Among 12 crystals that contain aluminium, we look for a formation energy of -0.9724 eV/atom, give or take 0.0800 eV/atom. The candidates are calculated one after another using PBEsol in VASP.

We already have the mean atomic mass for all candidates, as listed below.

```
candidate           mean atomic mass (u)
ZrAlFe4 (F-43m)                    56.93
AlMoN2 (R-3m)                      37.74
Al4CuAu (I422)                     61.41
Na2AlGaO4 (C2/m)                   25.84
AlCuAs2P2 (C2)                     50.39
Al6Sb2AsP3 (C2)                    47.77
Al4Ni3Cu2Ru (P3m1)                 51.22
Al3Cu3Ir2 (P-6m2)                  82.00
Mg2AlGa3O8 (R-3m)                  29.48
Al5Ga2Sb2As5 (R3m)                 63.75
YAl2InN4 (P2/m)                    39.21
AlGa2In2AsP4 (Cm)                  59.49
```

Among crystals that contain aluminium, a higher mean atomic mass has mostly gone with a higher formation energy in earlier results, which helps us decide what to try.

For Al5Ga2Sb2As5, the first candidate, we obtain -0.3143 eV/atom.

We need to come down, so we try a lower mean atomic mass: AlCuAs2P2 at 50.39 u, which gives -0.0994 eV/atom.

The rule of thumb does not hold for AlCuAs2P2, whose result moved away from the target. Other factors besides the mean atomic mass matter, so we carry on. Since the result is above the target, we pick a crystal with a lower mean atomic mass, namely Mg2AlGa3O8 (29.48 u). It gives -2.4548 eV/atom.

The last two results, joined by a straight line, call for a mean atomic mass of about 42.64 u. We take YAl2InN4, the nearest remaining match at 39.21 u, and get -0.9729 eV/atom.

This crystal is the one we were looking for, and the search stops here.